Goal: a formation energy of -2.1526 eV/atom, with a tolerance of 0.1000 eV/atom. Candidates: 10 crystals of space group I4/m. Method: LDA in SIESTA 5.4.2, one crystal per run.

Candidates and their mean nearest-neighbour distance, from earlier calculations:

| candidate | mean nearest-neighbour distance (Å) |
|---|---|
| Ti5CN4 | 2.09 |
| Sr2RuSnO6 | 2.09 |
| NiAg4 | 2.73 |
| Ag4Rh | 2.78 |
| ScAg4 | 2.85 |
| Li4RhH4 | 1.80 |
| Sr2SnPbO6 | 2.16 |
| ScCd4 | 2.90 |
| Zr5CN4 | 2.27 |
| Sr2TiSnO6 | 2.07 |

Among crystals of space group I4/m, those with a larger mean nearest-neighbour distance mostly have a higher formation energy, according to earlier results. The choice follows that.

A first run on Sr2TiSnO6 returns a formation energy of -3.1730 eV/atom.

Below target, so Zr5CN4 is chosen for its larger mean nearest-neighbour distance of 2.27 Å. It yields -2.1600 eV/atom.

Done in two runs: this crystal is the one that was looked for.